**Finding the share of Ga replaced by In that gives AgGaS2 (I-42d) a chosen lattice parameter c**

At which share of Ga replaced by In does the lattice parameter c of AgGaS2 (I-42d) come to 10.5581 Å, within 0.0100 Å? The following runs with r2SCAN+D4 in the unnamed code settle this. The workflow can run calculations only at 0, 6.25, 10 and 25 %.

The first run, at 6.25 %, gives 10.3882 Å. That falls short of the target. To learn which way to move, we run a second calculation at 0 % and obtain 10.3313 Å.

Drawing a straight line through the last two results, we expect the target near 24.9 %. We run the closest available setting, 25 %, and get 10.5649 Å. That is close enough: 10.5649 Å at 25 %. The search is finished after three runs.